Volume per atom across crystals of space group P6_3/mmc that contain silicon: a search for a target value

Among 9 crystals of space group P6_3/mmc that contain silicon, we look for a volume per atom of 15.19 Å³ within 0.50 Å³, computing each candidate with r2SCAN in the unnamed plane-wave code.

We start from the mean atomic mass, which is known for all candidates:

| candidate | mean atomic mass (u) |
|---|---|
| Hf4SiC3 | 97.3 |
| NiSi | 43.4 |
| V4SiC3 | 33.5 |
| InSiPb | 116.7 |
| LaZnSi | 77.5 |
| CdSiPb | 115.9 |
| Pt2Si3 | 94.9 |
| Al3SiC2 | 22.2 |
| Ti2SiN | 34.5 |

Earlier results indicate that, among crystals of space group P6_3/mmc that contain silicon, the volume per atom is mostly larger when the mean atomic mass is higher. We let this guide the search.

The first candidate is LaZnSi, and its volume per atom comes out as 22.53 Å³.

Too high. Next comes Al3SiC2, with a lower mean atomic mass of 22.2 u. We obtain 11.78 Å³.

A straight line through the last two results puts the target at a mean atomic mass of about 39.7 u. Among the remaining candidates NiSi comes nearest (43.4 u), and it gives 15.07 Å³.

The value meets the target of 15.19 Å³ within the tolerance, so this crystal is the one we want.